**The pressure required for a given density of K2Sn2Se5 (C2/c)**

The density of K2Sn2Se5 (C2/c) depends on the pressure. The setting at which it reaches 4.943 g/cm³, within 0.030 g/cm³, is located here by calculations with r2SCAN in VASP. It should be understood that results can be obtained solely at 0, 1.5, 3 and 4.5 GPa.

The first run, at 0 GPa, gives 4.282 g/cm³. The next run uses 1.5 GPa and gives 4.540 g/cm³. This setting was chosen because the value so far was too low, and pressure raises the density.

According to a straight line through the last two points, the target lies at about 3.8 GPa. Of the available settings, 4.5 GPa is nearest. It yields 4.932 g/cm³. The deviation from the target is within the tolerance, and the search ends here.